Which of 9 point defects in crystals that contain tin has a change in volume per atom of 0.90 %, within 0.20 %? The change in volume per atom is calculated with BEEF-vdW in VASP for one candidate at a time. From earlier calculations, the distances to the site's neighbours of the candidates are as follows.

| candidate | crystal structure | defect | mean distance to neighbours (Å) |
|---|---|---|---|
| Pd9Sn2Bi | P4/mmm | Al-doped, cell of 24 atoms | 2.83 |
| Pt3Sn4 | R-3m | 6.25% Pb | 3.01 |
| CdAg2SnSeS3 | Cm | Hg-doped, cell of 32 atoms | 2.68 |
| InNi3Sn2 | P6/mmm | Mg-doped, cell of 36 atoms | 2.68 |
| V3Sn | Pm-3n | 8.33% Mo | 2.90 |
| PtSn2 | fluorite | Ni-doped, cell of 24 atoms | 2.78 |
| SnO2 | Pbcn | Br-doped, cell of 24 atoms | 2.56 |
| Cu2ZnSnS4 | I-4 | Ga-doped, cell of 40 atoms | 2.34 |
| Pt2Sn3 | P6_3/mmc | 16.7% Ga | 3.03 |

Among point defects in crystals that contain tin, a larger distance to the site's neighbours has mostly gone together with a smaller change in volume per atom in earlier results, and the choice of candidates follows this trend.

The search starts with Ga-doped Cu2ZnSnS4, which gives 2.37 %. Too high a result calls for a larger distance to the site's neighbours. The choice falls on Br-doped SnO2, whose distance to the site's neighbours is 2.56 Å, and it gives 8.68 %. The value for Br-doped SnO2 departs from the target, which the rule of thumb did not predict. The distance to the site's neighbours is thus not all that counts, and the search proceeds. To bring the value down, a crystal with a larger distance to the site's neighbours is needed. Pt3Sn4 with 6.25% Pb, with 3.01 Å, gives 0.84 %. The value matches 0.90 % within the tolerance, so this is the crystal sought.